Using optB86b-vdW in VASP, we calculate the band gap of one candidate at a time, looking among 10 crystals that contain lithium for one that gives 1.08 eV within 0.05 eV.

We already have the mean atomic mass for all the candidates, as listed here.

\begin{tabular}{lrr}
\hline
candidate & structure & mean atomic mass (u) \\
\hline
Li2GaRhO4 & P-3m1 & 31 \\
LiGaSi & half-Heusler & 35 \\
Li2AlRhO4 & P-3m1 & 26 \\
Li2InRhO4 & P-3m1 & 37 \\
Li2ScRhO4 & P-3m1 & 28 \\
LiAl2Rh & Heusler & 41 \\
Li2CdIr & F-43m & 80 \\
LiAgB2Se4 & I-4 & 57 \\
LiCd2Pt & Heusler & 107 \\
LiPb & Fd-3m & 107 \\
\hline
\end{tabular}

Among crystals that contain lithium, earlier results show that the band gap is mostly smaller when the mean atomic mass is higher. This guides our choice of candidate.

To begin, we take LiPb, which gives 0.00 eV. Too low. The next candidate should have a lower mean atomic mass, so we take LiAl2Rh, at 41 u, and get 0.00 eV. The result is below the target. Following the rule of thumb, we move to a lower mean atomic mass and choose Li2AlRhO4 (26 u), which gives 1.28 eV. If the mean atomic mass and the result were linked by a straight line, the target would sit at about 28 u. We choose Li2ScRhO4, whose mean atomic mass of 28 u is closest, and get 1.08 eV. This is within the tolerance of the target, so this crystal is the one we were looking for.